Tuning the minimum direct gap of InSe (C2/m) by biaxial strain in the (001) plane

This search determines the biaxial strain in the (001) plane that brings the minimum direct gap of InSe (C2/m) to 1.980 eV, within 0.006 eV. Calculations use TASK and are performed in GPAW 26.7.0. Prior to these calculations, all structures were relaxed with PBE+D3(BJ). Runs are available only at the following settings: -1.5, -1, -0.5 and 0 %.

The first run is made at 0 % and gives 1.863 eV. Run 1 was made at an extreme setting, and its result was too low. The search therefore continues on one side only, with −1 %. Result: 1.937 eV.

A straight line through the two most recent results crosses the target at approximately −1.58 %. Calculated at −1.5 %: 1.981 eV. This value lies within the tolerance around the target of 1.980 eV, so the search stops here.

The table records each run in the sequence in which it was performed.

```
strain (%)  minimum direct gap (eV)
0                             1.863
−1                            1.937
−1.5                          1.981
```